We have 9 crystals of two elements and want one with a band gap of 5.8 eV, give or take 0.2 eV. The band gap is obtained from TASK calculations in GPAW, for one candidate after another. The geometries used here come from an earlier relaxation with PBE. The candidates and their known mean atomic masses are as follows.

```
candidate           mean atomic mass (u)
AlAs (zinc blende)                    51
BAs (zinc blende)                     43
SnC (zinc blende)                     65
GaAs (zinc blende)                    72
InAs (zinc blende)                    95
AgCl (rock salt)                      72
GaN (wurtzite)                        42
CdF2 (fluorite)                       50
CaS (zinc blende)                     36
```

The choice is guided by what earlier results show for crystals of two elements, namely that a higher mean atomic mass mostly comes with a smaller band gap.

We start with GaAs, whose band gap comes out as 1.2 eV.

Too low. The next candidate, GaN, has a lower mean atomic mass (42 u) and gives 2.9 eV.

The value is below the target, so we turn to a crystal with a lower mean atomic mass. For CaS, at 36 u, the result is 5.7 eV.

So this crystal is the answer, matching 5.8 eV closely enough.